**Determination of the pressure at which In3Cu2Ag5 (Pm) attains a specified density**

This record addresses the following question: at which pressure does the density of In3Cu2Ag5 (Pm) reach 9.46 g/cm³, within 0.03 g/cm³? The answer is determined by calculations with PET-MAD-S 1.6 in UPET 0.3.1. The search is restricted to the computed settings, namely 0, 1.5, 3 and 6 GPa.

Starting at 0 GPa, the value obtained is 9.12 g/cm³. As pressure raises the density, and the value obtained so far was too low, the search continued with 1.5 GPa. The result was 9.30 g/cm³. A straight line through the last two runs reaches the target at about 2.8 GPa. The nearest available setting is 3 GPa, which gives 9.47 g/cm³. As the result falls within the tolerance, the search is complete.